This search covers 8 crystals of space group I-42m. The goal is a density of 7.1 g/cm³ within 0.1 g/cm³, and we calculate candidates one at a time using PET-MAD-S 1.6 in UPET 0.3.1.

Below is the mean atomic mass for all candidates, known before the search starts.

| candidate | mean atomic mass (u) |
|---|---|
| Cu2AgPSe4 | 72.73 |
| CdAu2GeTe4 | 136.17 |
| Zn2InCuS4 | 54.67 |
| Be2InCuS4 | 40.58 |
| Cu2AgSbS4 | 60.62 |
| Be2AlCuS4 | 29.60 |
| MgAg2GeSe4 | 78.57 |
| Be2GaCuS4 | 34.94 |

In earlier results for crystals of space group I-42m, the ones whose mean atomic mass is higher mostly have a density that is higher, so the mean atomic mass is a useful guide here. The first candidate is MgAg2GeSe4, and its density comes out as 5.0 g/cm³. That is too low, so a crystal with a higher mean atomic mass is next: CdAu2GeTe4, whose mean atomic mass is 136.17 u. It gives 7.2 g/cm³. This crystal meets the requirement, which finishes the search after two runs.